Screening crystals of three elements by maximum zone-centre phonon frequency without LO shift

Here we search among 11 crystals of three elements for one with a maximum zone-centre phonon frequency without LO shift of 431 cm⁻¹, within 8 cm⁻¹. Each candidate is calculated in turn with Stillinger-Weber in LAMMPS.

For each candidate, the bulk modulus is available from previous calculations and is listed below.

```
candidate         bulk modulus (GPa)
Zn6Te5S (P31m)                    66
Hg3SeS2 (I-4m2)                   62
Hg3SeS2 (Imm2)                    62
Cd4HgSe5 (R3m)                    53
ZnCd7Se8 (P3m1)                   55
Zn3Hg2Se5 (Imm2)                  59
Hg6TeS5 (C2)                      63
Cd6TeSe5 (Cm)                     51
Zn4SeS3 (P3m1)                    84
Zn5HgS6 (Pm)                      83
Hg7Se3S4 (R3m)                    61
```

Among crystals of three elements, a higher bulk modulus has mostly gone together with a higher maximum zone-centre phonon frequency without LO shift in earlier results. This helps us decide which candidate to try.

We start with Zn3Hg2Se5, which gives 322 cm⁻¹. The result is below the target, so we pick a crystal with a higher bulk modulus. Zn6Te5S, at 66 GPa, gives 413 cm⁻¹. Too low, so we move to a higher bulk modulus and try Zn5HgS6 (83 GPa). Its result is 466 cm⁻¹. After three runs, the search stops without finding the crystal. The rule behind the search places its bulk modulus between 66 GPa and 83 GPa, and no candidate left untried has a value there. The nearest we came was Zn6Te5S, with 413 cm⁻¹.